### Setting the uniaxial stress of ZnCdO2 (P-4m2) through the strain along [100] under uniaxial stress

For ZnCdO2 (P-4m2), we look for the strain along [100] under uniaxial stress giving a uniaxial stress of 0.49 GPa, accepting results within 0.10 GPa. The calculations use PET-MAD-S 1.6 in UPET 0.3.1. The workflow supports runs at the following settings only: -1.5, -0.75, +0.75 and +1.5 %.

We start at -0.75 %, which gives -0.64 GPa. Because more stretching needs more tensile stress and the current value is too low, the workflow selects +1.5 % as the next setting. It returns 1.05 GPa. Drawing a straight line through the two most recent points suggests about +0.75 %. The closest setting that can be used is +0.75 %, yielding 0.52 GPa. That is within the tolerance of the target value, and no further runs are needed.

The table below lists every run described above, in the order in which it was carried out.

| strain (%) | uniaxial stress (GPa) |
|---|---|
| -0.75 | -0.64 |
| 1.5 | 1.05 |
| 0.75 | 0.52 |